Target: a volume per atom of 23.5 Å³ ± 0.1 Å³ for Sn3PbS4 (R-3m). Setting varied: pressure. Method: PBE in CP2K 2026.2. Runs are available only at 0, 1.5, 3, 4.5 and 6 GPa.

The search starts at 0 GPa, where the value is 25.8 Å³. The last result is too high. Given that pressure lowers the volume per atom, the search continues with 1.5 GPa. The result there is 25.1 Å³.

The last two results, joined by a straight line, point to about 4.9 GPa. We run the nearest available setting, 4.5 GPa, and obtain 23.9 Å³. A straight line through the last two runs reaches the target at about 5.5 GPa. The nearest available setting, 6 GPa, gives 23.5 Å³. This is within the tolerance, and the search ends.